How to find the pressure that gives Si2GeO6 (C222) a wanted mean nearest-neighbour distance

We want to find the pressure at which Si2GeO6 (C222) has a mean nearest-neighbour distance of 1.6124 Å, allowing 0.0010 Å either way. Each run is a calculation with PET-OMat-S+D3(BJ) in UPET. Runs are available at 0, 2, 4, 6 and 8 GPa and at no other settings.

A first calculation at 0 GPa yields 1.6328 Å. Our current value is too high. Because pressure usually brings the atoms closer together, the next run uses 2 GPa, and the result is 1.6273 Å. The straight line through our last two points crosses the target near 7.4 GPa. Running at 8 GPa, the closest setting, gives 1.6129 Å. This is within the tolerance of the target, so the search ends here after three runs.